**The mean nearest-neighbour distance of MnCoTe2 (Pmma) as a function of biaxial strain in the (001) plane**

The study seeks the biaxial strain in the (001) plane at which MnCoTe2 (Pmma) has a mean nearest-neighbour distance of 2.56 Å, within 0.01 Å. We run SevenNet-l3i5 in SevenNet 0.13.0 to find it. Runs are available at -3, -2, -1 and 0 % and at no other setting.

The first run, at 0 %, gives 2.58 Å. The value so far is too high. Since stretching a crystal usually moves its atoms apart, the search moves to -1 %, which gives 2.56 Å. The value is close enough to the target, so the search concludes after two runs.